# Matching a wanted ionisation energy among films that contain silver

The search covers 10 films that contain silver. The goal is an ionisation energy of 5.44 eV, within 0.06 eV. One by one, candidates get a PBE+D3(BJ) calculation in VASP. The structures themselves were not relaxed here. That was done before, with PBE.

Past calculations have worked out the band gap for each of these crystals. The table below collects them.

```
candidate	crystal structure	film	band gap (eV)
LaAgSO(100)	P4/nmm	8.2 Å	1.374
Cs2GaAgCl6(11-20)	P-3m1	14.8 Å	2.289
NaAgO(110)	half-Heusler	4.0 Å	0.713
Ag2S(010)	Cmcm	14.8 Å	1.224
BaMgAg2O4(001)	–	9 Å, Mg at the surface	0.553
BaAgO2(001)	–	9 Å, Ba at the surface	0.873
AlAgSeS(010)	Cc	8.3 Å	1.765
KAg3Se2(110)	C2/m	12.7 Å	1.510
InAgSe2(110)	I-42d	6.6 Å	1.340
AgGaS2(110)	I-42d	4.1 Å	2.445
```

The choice follows a trend seen in earlier results for films that contain silver. In these crystals, the ionisation energy mostly rises with the band gap. A larger band gap usually means a higher ionisation energy.

The search begins with NaAgO(110). The calculation gives 4.79 eV. To bring the value up, we need a larger band gap. InAgSe2(110) has 1.340 eV and gives 5.65 eV. A linear estimate puts the ideal band gap at about 1.187 eV. Among those left, Ag2S(010) is nearest with 1.224 eV. It gives 5.45 eV. This crystal is the one that was sought, and the search stops.